Among 10 films that contain iodine, one with an electron affinity of 6.704 eV is sought, within 0.100 eV. The candidates are calculated one by one with r2SCAN in the unnamed code. Previously calculated values of the band gap are shown below. Each row is one candidate.

| candidate | crystal structure | film | band gap (eV) |
|---|---|---|---|
| Li2HIO(001) | Pnma | 6.5 Å | 4.5 |
| BiSb2I2Br(100) | P2_1 | 8.7 Å | 1.3 |
| CuI(110) | zinc blende | 12.6 Å | 2.0 |
| AgIO4(001) | I4_1/a | 11.7 Å | 0.7 |
| SrBiIO2(100) | Cmcm | 8.8 Å | 1.4 |
| TlPbI3(110) | Cmcm | 13.1 Å | 2.7 |
| CuAgI2(11-20) | P3m1 | 10.8 Å | 1.7 |
| NaIO4(001) | I4_1/a | 11.4 Å | 2.8 |
| CsIBr2(11-20) | R-3m | 9.6 Å | 2.0 |
| Rb2SiI5Br(100) | I4mm | 15.8 Å | 0.7 |

Among films that contain iodine, a larger band gap usually goes with a smaller electron affinity. The search uses this to pick the next candidate.

The search starts with BiSb2I2Br(100). The result is 4.209 eV. The last result is too low. A smaller band gap should help, so AgIO4(001) (0.7 eV) is calculated. It gives 6.686 eV. This crystal is the one that was searched for.